Finding the pressure that gives LaZrNO2 (Pmma) a chosen mean nearest-neighbour distance

At what pressure does LaZrNO2 (Pmma) reach a mean nearest-neighbour distance of 2.126 Å, to within 0.002 Å? Calculations with r2SCAN in VASP 6.6.1 answer this. Any answer must be taken from the settings that can actually be run, which are 0, 2.5, 5 and 10 GPa.

The first run, at 0 GPa, gives 2.157 Å. The value so far is too high. Since pressure usually brings the atoms closer together, the next run moves to 2.5 GPa, which gives 2.149 Å.

Drawing a straight line through the last two results puts the target at roughly 9.7 GPa. We therefore run at 10 GPa, the closest setting available, and get 2.126 Å. That is close enough to the target of 2.126 Å, and the search stops after three runs.